There are 12 films that contain silicon to choose from. We want one with a density of states near the Fermi level of 0.37 states/eV per atom, give or take 0.02 states/eV per atom. We calculate one candidate at a time with PBEsol in GPAW 26.7.0.

The following table gives the mean nearest-neighbour distance of every candidate, taken from earlier calculations.

```
candidate,crystal structure,film,mean nearest-neighbour distance (Å)
CoSi2(110),fluorite,9.4 Å,2.2925
ZrTa2W3Si3(010),–,"9 Å, Zr at the surface",2.5371
Hf3Si2(100),P4/mbm,14.0 Å,2.6048
W3Si5Ge(100),Fmm2,9.1 Å,2.5253
WMoSi2(10-10),P-3m1,8.1 Å,2.4556
W3Si4As2(001),–,"12 Å, As at the surface",2.6175
Mn2SiGe(100),P2_1,9.1 Å,2.3534
HfTi2Ta2Si2Ge2(001),–,"13 Å, Ti at the surface",2.6277
Ni2SiGe(100),Pmn2_1,6.7 Å,2.2788
TiSi2(001),–,"7 Å, Si at the surface",2.4583
HfSi2(100),Fddd,5.0 Å,2.5082
NiSi(100),Pmmn,5.9 Å,2.2956
```

Earlier results for films that contain silicon show a trend. Those with a larger mean nearest-neighbour distance mostly have a higher density of states near the Fermi level. I used this to choose the next candidate.

The first candidate is Hf3Si2(100). Its density of states near the Fermi level comes out as 0.82 states/eV per atom. That value is too high. We move to a smaller mean nearest-neighbour distance and take NiSi(100), whose mean nearest-neighbour distance is 2.2956 Å. The result is 0.36 states/eV per atom. NiSi(100) gives 0.36 states/eV per atom, which is close enough to 0.37 states/eV per atom. The search is finished after two runs.